Worked solution: matching the mean nearest-neighbour distance of WSi2 (I4/mmm) by choice of shear strain between [110] and [001]

I search for the shear strain between [110] and [001] at which the mean nearest-neighbour distance of WSi2 (I4/mmm) comes to 2.6055 Å, accepting a deviation of 0.0010 Å. Each run is an optB88-vdW calculation in CP2K. For the calculations, I am limited to 0, +1.5, +3 and +4.5 %.

A first run at 0 % yields 2.6110 Å. Starting from the extreme setting gave a value that is too high, so I move inward to +1.5 %. The result is 2.6061 Å. This is within the tolerance, so the search ends here after two runs.